The question is at which biaxial strain in its plane the film height of ZrVSe4 (single layer) reaches 3.202 Å, within 0.006 Å. I answered it with PBE calculations in GPAW 26.7.0. We can run the calculations at 0, +1.2, +2.4 and +3.6 % and at no other setting.

I started at +2.4 %, which gives 3.165 Å.
That is too low, and one run does not show which way to go, so the second run is at +1.2 %. It gives 3.204 Å.
That meets the target within the tolerance, and the search ends there.